To find the strain along [0001] under uniaxial stress at which NbMoN2 (P-3m1) has a Fermi velocity of 5.909 ×10⁵ m/s, within 0.004 ×10⁵ m/s, a series of PBEsol calculations was run in FLEUR MaX-R8.1. Structural relaxation was carried out in advance with PBE, and the values were calculated for those structures. Only the settings 0, +1, +2 and +3 % were available for the runs.

Starting from +2 %, the first result is 5.858 ×10⁵ m/s. The first value lies below the target, but with only one point the direction is unclear. A second run at +3 % gives 5.794 ×10⁵ m/s. From the last two runs, a linear estimate puts the target at about +1.2 %. The closest setting available is +1 %, and there the result is 5.898 ×10⁵ m/s. Moving on in the same direction, the next run at 0 % yields 5.909 ×10⁵ m/s, as the previous step was not large enough. Since this falls within the tolerance, the search is finished.